The aim was to find, among 11 crystals of space group P-4m2 that contain nitrogen, one whose volume per atom is 15.5 Å³ to within 0.3 Å³, calculating candidates one after another with PBEsol in VASP. Below, each candidate is shown with its known mean atomic mass.

| candidate | mean atomic mass (u) |
|---|---|
| RbCrCuN2 | 45.8 |
| Ga2PN | 46.1 |
| KCuMoN2 | 45.3 |
| Al2PN | 24.7 |
| YScN2 | 40.5 |
| GaAsN2 | 43.2 |
| Ga3AlN4 | 36.5 |
| TlCuSnN2 | 82.9 |
| BSbN2 | 40.1 |
| CsYCdN2 | 72.4 |
| B2PN | 16.7 |

For crystals of space group P-4m2 that contain nitrogen, earlier results show a larger volume per atom mostly where the mean atomic mass is higher, so this trend guides the search. Starting with CsYCdN2, we obtain 24.0 Å³. Too high, so a lower mean atomic mass was needed next. Ga3AlN4, with a mean atomic mass of 36.5 u, yields 11.1 Å³. A linear estimate from the last two results points to a mean atomic mass of about 48.7 u. Among those left, Ga2PN (46.1 u) is closest, with a result of 15.4 Å³. With this the target of 15.5 Å³ is met within the tolerance, and this crystal is the answer.